Which of 9 crystals of space group P3m1 has a volume per atom of 21.04 Å³ within 0.70 Å³? To answer this, candidates were calculated one after another using PBE as implemented in VASP. The following table gives the known mean atomic mass for every candidate.

\begin{tabular}{lr}
\hline
candidate & mean atomic mass (u) \\
\hline
Mg2Si3N3 & 22 \\
ZnSnN2 & 53 \\
HfMoTe6 & 130 \\
Ho4S & 138 \\
Ga3P & 60 \\
Zn4SO3 & 43 \\
AlB2As3 & 46 \\
Ga3Sb2As & 88 \\
Si2Cl & 31 \\
\hline
\end{tabular}

The choice of the next candidate draws on earlier results for crystals of space group P3m1, in which a higher mean atomic mass was mostly accompanied by a larger volume per atom. The first calculation, for Mg2Si3N3, yields a volume per atom of 13.06 Å³. The result is under the target, so we moved to Ga3P, a crystal with a higher mean atomic mass (60 u). Its value is 20.79 Å³. This crystal is therefore the one sought, and the search ends here.